Among 8 crystals of two elements, a crystal with an effective hole mass of 0.706 mₑ, within 0.070 mₑ, is sought. Candidates are calculated one after another with r2SCAN+rVV10, using VASP 6.6.1. All calculations used structures that had previously been relaxed with PBEsol. The band gap of each candidate is known from earlier calculations and is listed below.

| candidate | band gap (eV) |
|---|---|
| BP (wurtzite) | 1.121 |
| CdSe (wurtzite) | 1.091 |
| SiGe9 (I-4m2) | 0.556 |
| ZrO2 (Pca2_1) | 4.401 |
| WO3 (P2_1/c) | 1.726 |
| CaF2 (fluorite) | 7.878 |
| HfO2 (rutile) | 4.473 |
| Si9Ge (R3m) | 0.695 |

For crystals of two elements, the effective hole mass is mostly larger where the band gap is larger, according to earlier results. This relation informs the selection.

1. The first crystal taken up is WO3, and its effective hole mass is found to be 2.188 mₑ.
2. The result lies above the target. Moving to a smaller band gap, the next candidate is Si9Ge (0.695 eV), which gives 0.210 mₑ.
3. From the last two results, a straight line gives a band gap of about 0.954 eV as the estimate for the target. The candidate closest to it among those remaining is CdSe (1.091 eV), for which the calculation gives 0.262 mₑ.
4. The result lies below the target. Moving to a larger band gap, the next candidate is BP (1.121 eV), which gives 0.342 mₑ.

This concludes the search without a suitable crystal. The computed values, read together with the search rule, indicate that the wanted band gap lies between 1.121 eV and 1.726 eV. The list of untried candidates contains none in that range. The nearest result was 0.342 mₑ, found for BP.